Question: at which pressure does the density of Al2Ga3Sb2As3 (I-4m2) reach 4.829 g/cm³, within 0.020 g/cm³? Calculations with PBE in VASP are used to find out. Runs can be done only at 0, 1.5, 3 and 6 GPa.

Run 1, at 0 GPa, yields 4.640 g/cm³. So far the value is too low. Known from physics: pressure raises the density. Next run uses 3 GPa and gives 4.871 g/cm³.

Results at 0 GPa and 3 GPa lie on either side of the target. Next, 1.5 GPa: 4.761 g/cm³. Between 1.5 GPa and 3 GPa the result passes 4.829 g/cm³, yet both miss the tolerance. There is no setting in between. Best available: 3 GPa, giving 4.871 g/cm³. By a straight line between the two, the target would be reached at roughly 2.4 GPa.